The search covers 14 crystals of space group I-4m2 and looks for a Young's modulus of 62.94 GPa within 5.00 GPa. Each candidate is calculated in turn with MACE-MPA-0 in MACE. The table lists the volume per atom for each candidate, taken from earlier calculations.

| candidate | volume per atom (Å³) |
|---|---|
| AlGa2As3 | 23.55 |
| Mg2Cu3O5 | 11.90 |
| FeCoB2 | 7.80 |
| ScBS3 | 17.64 |
| In3SbAs2 | 31.84 |
| SrTaNiAs2 | 21.33 |
| ErNiCuSi2 | 15.32 |
| Pd3Pt3Sb2 | 17.03 |
| ErCoAuB2 | 12.56 |
| TaSi2BiO8 | 11.91 |
| ErScP2O8 | 11.50 |
| SrVNiAs2 | 19.97 |
| ZrNbGe2O8 | 11.86 |
| CeGd2O3 | 19.52 |

In earlier results on crystals of space group I-4m2, volumes per atom and Young's moduli mostly move in opposite directions, a larger volume per atom going with a lower Young's modulus. The search relies on this.

First, ZrNbGe2O8 is calculated. Its Young's modulus is 199.51 GPa. Too high. A candidate with a larger volume per atom is next, SrTaNiAs2 (21.33 Å³), which gives 64.13 GPa. This crystal is the one sought, and the search ends.